Which of these 8 crystals that contain chromium reaches a net spin moment per atom of 1.334 μB, to within 0.040 μB? To find out, we run optB86b-vdW calculations in VASP, one crystal after another.

The table below lists the mean nearest-neighbour distance of each candidate, taken from earlier calculations.

| candidate | structure | mean nearest-neighbour distance (Å) |
|---|---|---|
| TiCrN2 | P4/mmm | 2.08 |
| CrFeNiCu | P4mm | 2.44 |
| CrN | I4/mmm | 2.05 |
| TaCrC2 | P4/mmm | 2.16 |
| CrN | rock salt | 2.06 |
| ZnCrFeNi | P4mm | 2.49 |
| TaCrN2 | P4/mmm | 2.12 |
| Cr2TlCo | Heusler | 2.69 |

For crystals that contain chromium, earlier calculations suggest that mean nearest-neighbour distance and net spin moment per atom tend to rise together. The choice of the next candidate follows this trend.

For TiCrN2, the first candidate, we get 0.602 μB.

The result is below the target. Next is ZnCrFeNi, whose mean nearest-neighbour distance is larger at 2.49 Å, and it comes out at 1.507 μB.

From the last two results, a linear estimate gives a mean nearest-neighbour distance of about 2.41 Å. CrFeNiCu, at 2.44 Å, is the closest remaining candidate, and the calculation gives 0.626 μB.

Summary of the search: the results so far, together with the rule that steered it, place the wanted mean nearest-neighbour distance between 2.44 Å and 2.49 Å. None of the candidates left untried falls within those bounds, so the search ends with no match. The closest value came from ZnCrFeNi, at 1.507 μB.